# Effect of pressure on the band gap of ZnAlGaS4 (I-4)

Calculations with GLLB-SC in GPAW 26.7.0 were run to find the pressure that brings the band gap of ZnAlGaS4 (I-4) to 4.87 eV, within 0.01 eV. Before these calculations, all structures had been relaxed with r2SCAN. Calculations can only be run at 0, 0.5, 1 and 2 GPa.

At 0 GPa, the first run gives 4.83 eV. Because the opening run already used the outermost setting and came out too low, the search could move in one direction only. The next run used 1 GPa, with the result 4.90 eV. Drawing a straight line through the last two results puts the target near 0.57 GPa, so the next run is at 0.5 GPa. It gives 4.87 eV. The target of 4.87 eV is met within the tolerance, and no further runs are needed.